### Which pressure gives the wanted change in volume per atom for Sr2ZrSnO6 (P4/mmm)

This search looks for the pressure that gives Sr2ZrSnO6 (P4/mmm) a change in volume per atom of −1.7 %. The tolerance is 0.2 %. Each run uses CHGNet 0.3.0+D3(BJ) in the chgnet package. Settings are fixed in advance. They are 3, 6, 9 and 12 GPa, and runs are possible at these only.

First run: at 9 GPa, the value is −5.1 %.

Too low so far. To find the direction, the next run is at 3 GPa. The result is −1.8 %.

The result meets the target of −1.7 % within the tolerance. The search stops after two runs.